# Screening crystals that contain tellurium by minimum direct gap

Which of 13 crystals that contain tellurium has a minimum direct gap of 0.76 eV, to within 0.05 eV? We calculate the minimum direct gap one candidate at a time with PBEsol in the unnamed plane-wave code.

For each candidate the formation energy is already known from earlier calculations:

```
candidate,formation energy (eV/atom)
GeSnTe2 (Cm),-0.19
MgZn2Te3 (P6_3mc),-0.52
WMo2TeO12 (P4),-1.72
Mg7PbTe2Se6 (Amm2),-0.98
Ge2PbTe2Se (P1),-0.21
Al2Ag2TeSe3 (C2),-0.49
Mg2Cd2TeSe3 (R3m),-0.79
MgZn3Te4 (P3m1),-0.49
Li2ZnGeTe2Se2 (P1),-0.61
KNaAl2Te4 (I422),-0.70
Th2TeN2 (I4/mmm),-1.88
Zn2AlAuTe4 (I-42m),-0.32
Mg3CdTe4 (P-4m2),-0.71
```

For crystals that contain tellurium, earlier results suggest that as the formation energy rises, the minimum direct gap tends to fall. That helps in choosing which candidate to try.

For Al2Ag2TeSe3, the first candidate, the minimum direct gap is 1.01 eV. We need a lower value, so we choose Ge2PbTe2Se with its higher formation energy of −0.21 eV/atom. It gives 0.58 eV. A straight line through the last two results puts the target at a formation energy of about −0.33 eV/atom. Of the crystals left, Zn2AlAuTe4 comes nearest, at −0.32 eV/atom, and gives 0.74 eV. This is the crystal we were after, which ends the search after three runs.